At which pressure does the lattice parameter a of AlGaSbAs (P3m1) come to 4.1177 Å? The tolerance is 0.0040 Å. Runs are done with PBEsol in VASP 6.6.1. The choice is limited to 0, 1, 2 and 4 GPa. Runs at other settings are not possible.

First setting 0 GPa. The value comes out as 4.1626 Å. The result is too high. From physics, pressure usually shortens the lattice parameters. That points to 2 GPa as the next setting. 2 GPa gives 4.1187 Å. This lies within the tolerance. The search ends.